The aim was to find the share of Si replaced by Ge at which the volume per atom of Si (I4/mmm) reached 23.12 Å³ within 0.10 Å³. This was determined from r2SCAN calculations in GPAW 26.7.0. The grid of settings comprised 0, 25, 62.5, 87.5 and 100 % only.

Starting at 100 %, we obtained 24.28 Å³. The starting run was made at the end of the available range, and its value was too high. Only settings on one side were left, and 62.5 % was tried next. It gave 23.06 Å³. This was within the tolerance, and the search ended. Interpolation between the runs placed exactly 23.12 Å³ at about 64.3 %.